# Target bulk modulus: a search over crystals that contain zinc

Calculations with Stillinger-Weber in LAMMPS are run on 13 crystals that contain zinc, one after the other, until one has a bulk modulus of 48.44 GPa within 1.00 GPa.

The table below lists the volume per atom of each candidate from earlier calculations.

<table>
<tr><th>candidate</th><th>volume per atom (Å³)</th></tr>
<tr><td>Zn4Te2SeS (P1)</td><td>24.93</td></tr>
<tr><td>Zn2CdHgTe4 (Cm)</td><td>30.95</td></tr>
<tr><td>ZnCd3TeSe3 (Amm2)</td><td>27.89</td></tr>
<tr><td>ZnCd3HgTe5 (Cm)</td><td>32.72</td></tr>
<tr><td>Zn3CdTeSe2S (Pmm2)</td><td>24.73</td></tr>
<tr><td>ZnCd3HgSe5 (Cm)</td><td>26.71</td></tr>
<tr><td>Zn2HgTe3 (P3m1)</td><td>30.04</td></tr>
<tr><td>Zn2CdHgSe3S (Pm)</td><td>24.40</td></tr>
<tr><td>Zn3SeS2 (Imm2)</td><td>21.02</td></tr>
<tr><td>Zn3CdTe2Se2 (P-4m2)</td><td>26.70</td></tr>
<tr><td>ZnHg3Te2SeS (Cm)</td><td>28.38</td></tr>
<tr><td>Zn3CdSe4 (P-43m)</td><td>23.90</td></tr>
<tr><td>Zn6Te5S (Cm)</td><td>26.82</td></tr>
</table>

For crystals that contain zinc, a larger volume per atom mostly goes with a lower bulk modulus. The choice of candidate follows this.

A first calculation on Zn2CdHgSe3S gives 65.71 GPa.

The value is above the target, so we pick a larger volume per atom. ZnHg3Te2SeS has 28.38 Å³ and gives 54.49 GPa.

From a straight line through the last two points, the target lies near a volume per atom of 30.53 Å³. We take Zn2CdHgTe4, at 30.95 Å³, and get 48.26 GPa.

This crystal is the one that was looked for.